At which biaxial strain in the (100) plane does the reflectance at 589 nm of MgSiAs2 (I-42d) come to 39.98 %, within 0.06 %? We answer this with calculations using PBEsol in VASP 6.6.1. Calculations were possible only at -4.5, -3, -1.5 and 0 %.

At 0 %, the first calculation gives 40.54 %. Because the starting setting was already at the edge of the range, a result that is too high leaves the search with only one direction to move in. Trying -1.5 % next gives 40.02 %. That is close enough to the target of 39.98 %, and the search stops after two runs.